### Finding the biaxial strain in the (001) plane that gives NbFeO4 (Cmmm) a chosen volume per atom

Let us ask at what biaxial strain in the (001) plane the volume per atom of NbFeO4 (Cmmm) equals 11.03 Å³, allowing a tolerance of 0.03 Å³. The answer comes from calculations with PBEsol, made in Quantum ESPRESSO. We are restricted to the settings -2, -1, 0, +1 and +2 %, since these are the only ones for which calculations can be run.

A first calculation at +1 % yields 11.19 Å³. It helps here to recall that stretching a crystal usually gives it more volume. The value obtained so far is too high, so the next run uses 0 %, on the side this indicates, and yields 11.04 Å³. This lies within the tolerance of the target, so the search ends after two runs.